Target: an electron affinity of 4.320 eV for CdTe (wurtzite), within 0.030 eV. Parameter: thickness of a film with (10-10) faces. Method: WC in GPAW. The crystal structures had been relaxed with PBE before these calculations. Only the settings 4, 8.1, 12.1 and 16.1 Å can be run.

At 4 Å, the calculated value is 3.749 eV. Starting from an end setting gave a result that is too low. The search therefore proceeds in the one direction left open, to 12.1 Å, where the result is 4.211 eV. The result moved toward the target without reaching it, so the setting is taken further to 16.1 Å, giving 4.332 eV. The deviation from the target is within the tolerance, which ends the search.